Which biaxial strain in the (0001) plane brings the band gap of Al2O3 (R-3c) to 6.80 eV, give or take 0.02 eV? The answer comes from LDA calculations in CP2K. The data set covers -2.25, -1.5, -0.75 and 0 % and no intermediate settings.

The first run, at 0 %, gives 6.39 eV. With the first run at an extreme setting and a result below the target, there is no room to go further out. The search continues with −1.5 % and obtains 6.68 eV. A straight line through the last two runs reaches the target at about −2.12 %. The nearest available setting is −2.25 %, which gives 6.80 eV. That result is close enough to 6.80 eV, and the search stops after three runs.

Each run mentioned so far is given below, in order of execution.

```
strain (%)  band gap (eV)
0                    6.39
−1.5                 6.68
−2.25                6.80
```